Identification of a crystal with a prescribed median optical transition energy among crystals of two elements

Which of 15 crystals of two elements has a median optical transition energy of 5.39 eV, within 0.20 eV, is examined here with r2SCAN+rVV10 in VASP, the median optical transition energy being calculated for one candidate at a time. For each candidate, the band gap obtained in earlier calculations is given in the table below.

| candidate | structure | band gap (eV) |
|---|---|---|
| CO2 | Cmce | 7.16 |
| SnS | Cmcm | 0.30 |
| HfS2 | P6_3/mmc | 0.41 |
| CdS | rock salt | 0.71 |
| SnS2 | P6_3mc | 1.56 |
| ZrS2 | CdI2 type | 1.17 |
| AuCl3 | P2_1/c | 1.38 |
| Se2C | Cmce | 2.02 |
| Te2C | Cmce | 0.57 |
| Ge2O3 | R-3 | 3.14 |
| WSe2 | P6_3/mmc | 1.12 |
| PbS | Cmcm | 1.34 |
| PbO | Pbcm | 2.40 |
| Sn2O3 | R-3 | 2.61 |
| GeH4 | P2_12_12_1 | 6.34 |

Among crystals of two elements, a larger band gap has been found in earlier results to go mostly with a higher median optical transition energy, and the selection was guided accordingly.

The first candidate is CdS, for which a median optical transition energy of 5.03 eV is obtained. The value is too low, and WSe2, having a larger band gap of 1.12 eV, is therefore examined. It gives 4.36 eV. The result for WSe2 moved away from the target, contrary to the rule of thumb, so the band gap alone does not decide the outcome. The search is nevertheless continued. To raise the result, a crystal with a larger band gap is selected: PbO (2.40 eV). Its calculation yields 5.29 eV. This crystal is therefore the one that was sought, and the search was concluded after three runs.